We looked for a crystal among 8 crystals of space group R-3m that contain silver whose elastic constant C12 is 126 GPa, within 6 GPa, calculating one candidate at a time using PET-OMat-S in UPET. Below, each candidate is listed with its formation energy as found in earlier calculations.

| candidate | formation energy (eV/atom) |
|---|---|
| Nb2Cu3Ag | 0.2393 |
| AgMo | 0.5301 |
| InAgSeS | −0.3391 |
| Al2Ni2Ag | −0.1195 |
| TaAgN2 | −0.5198 |
| CoAgW4 | 0.7753 |
| La2AlAg5 | −0.2282 |
| Li4InAgSi2 | −0.1425 |

Among crystals of space group R-3m that contain silver, a higher formation energy has mostly gone with a higher elastic constant C12 in earlier results, and the search uses this.

The first candidate is Al2Ni2Ag, whose elastic constant C12 comes out at 110 GPa.

Since the value is too low, the next candidate should have a higher formation energy. That is Nb2Cu3Ag, at 0.2393 eV/atom, and it yields 122 GPa.

This crystal meets the target of 126 GPa and is the one we wanted. The search took two runs.